To find the pressure giving Mg2SiO4 (Pnma) a lattice parameter a of 10.04 Å (tolerance 0.01 Å), a series of rigid-ion Morse calculations was run in LAMMPS 22 Jul 2025. Only the settings 0, 1.5, 3, 4.5 and 6 GPa can be run.

At 0 GPa, the calculated value is 10.19 Å.

The last value is too high. Because pressure usually shortens the lattice parameters, the search moves to 1.5 GPa. The result there is 10.13 Å.

The result moved toward the target without reaching it, so the setting is taken further to 3 GPa, giving 10.08 Å.

A straight line through the last two points meets the target at about 4.2 GPa, so the next run is at 4.5 GPa, the nearest available setting. It gives 10.03 Å.

The result is within the tolerance, so no further runs are needed. Total: four runs.